The aim is the pressure that brings the density of Cu2NF (P-4m2) to 6.03 g/cm³, within 0.03 g/cm³. Calculations with PBEsol in VASP 6.6.1 answer this. The accessible settings are limited to 0, 5, 10 and 15 GPa.

At 0 GPa, the first run yields 5.80 g/cm³.

As pressure raises the density and the result so far is too low, the search moves to 5 GPa, giving 6.05 g/cm³.

The result matches the target of 6.03 g/cm³ within tolerance, and no further runs are needed.

An interpolation between the runs puts exactly 6.03 g/cm³ at about 4.60 GPa.